Here we look for the biaxial strain in the (0001) plane at which the density of states near the Fermi level of Ti3Co3Si2Ge (P-6) equals 0.664 states/eV per atom, within 0.010 states/eV per atom, based on PBEsol calculations in VASP 6.6.1. Runs are available only at the following settings: -2, -1, 0, +1 and +2 %.

Starting at 0 %, the calculation gives 0.780 states/eV per atom. Too high so far. To find out which way to move, a second run is done at +2 %, with a result of 0.860 states/eV per atom. A linear estimate from the last two runs points to about -2.9 %. The run is made at -2 %, the nearest available setting, and yields 0.658 states/eV per atom. That falls within the tolerance, which completes the search in three runs.